We used SevenNet 0.13.0 with SevenNet-0 to work out which pressure gave MgTa2O6 (P4_2/mnm) a mean nearest-neighbour distance of 1.983 Å, allowing 0.002 Å either way. Only the settings 0, 4, 8, 12 and 16 GPa are admissible for the calculations.

The first run, at 0 GPa, gave 2.007 Å. Since pressure usually brings the atoms closer together, and our value was too high, we went to 4 GPa next. It came out at 1.999 Å. A straight line through the last two runs reached the target at about 12.0 GPa. The nearest setting available was 12 GPa, and it gave 1.982 Å. So we had hit the target within the tolerance and stopped.